The aim is to find, among 14 crystals that contain vanadium, a crystal whose transverse speed of sound is 4.810 km/s within 0.100 km/s. Each candidate is calculated in turn with PBEsol in the unnamed code.

The table below gives the volume per atom of each candidate. All values come from earlier calculations.

```
candidate  structure  volume per atom (Å³)
Nb5VCoRh        Pmm2                  15.7
V4Pd5         I4/mmm                  13.8
LaVMo2          P2/m                  19.0
Nb4VC2N3       P-6m2                  10.5
TaVN2           Imm2                   9.6
ZrTiVN3         P3m1                   9.8
HfVWC2           R3m                  11.8
VNi2            Immm                  11.0
TaVC2           R-3m                   9.9
Ti2VWSi4        Pmm2                  14.1
NbV3C4         Pm-3m                   9.4
VIrRuGe         P4mm                  13.6
TaV2N3           R32                   9.2
Mg2VGaP4         I-4                  21.8
```

We rely on a trend found in earlier results for crystals that contain vanadium. A larger volume per atom there mostly comes with a lower transverse speed of sound. This trend informs which candidate to try. Starting with V4Pd5, the result is 2.264 km/s. Since the value is too low, TaV2N3 is taken next for its smaller volume per atom of 9.2 Å³. The result is 5.095 km/s. A straight line through the last two results puts the target at a volume per atom of about 9.7 Å³. Of the remaining candidates, TaVN2 comes nearest, with 9.6 Å³. It gives 4.746 km/s. The crystal therefore meets the target. No further candidates were examined.